# Tuning the volume per atom of BiVO4 (I4_1/a) by strain along [110] under uniaxial stress

The aim was to find the strain along [110] under uniaxial stress at which BiVO4 (I4_1/a) attained a volume per atom of 13.180 Å³ within 0.006 Å³. Calculations were performed with SevenNet-l3i5 in SevenNet 0.13.0. Only the settings -1.5, -0.75, 0, +0.75 and +1.5 % were available for the calculations.

We started at 0 % and obtained 13.154 Å³. The next step followed from the fact that stretching a crystal usually gives it more volume. Given that the value so far was too low, +1.5 % was evaluated and produced 13.213 Å³.

A linear estimate from the last two runs placed the target near +0.66 %. The run at +0.75 %, the closest available setting, yielded 13.184 Å³. This value fell within the tolerance, so the search was concluded after three runs.